Goal: find the share of Ge replaced by As at which the lattice parameter b of NiPd2PtGe4 (Pm) reaches 3.640 Å, within 0.002 Å. Calculated with PBE in the unnamed plane-wave code. We can compute at 0, 6.25, 12.5 and 25 % and at no other settings.

At 6.25 % the value is 3.633 Å. Too low. Probe at 0 % to find the direction. It gives 3.631 Å. A line through the last two points hits the target near 28.1 %. Closest option is 25 %. Got 3.671 Å. Bracketed between 6.25 % and 25 %. At 12.5 %: 3.640 Å. The result is within the tolerance. The search is finished after four runs.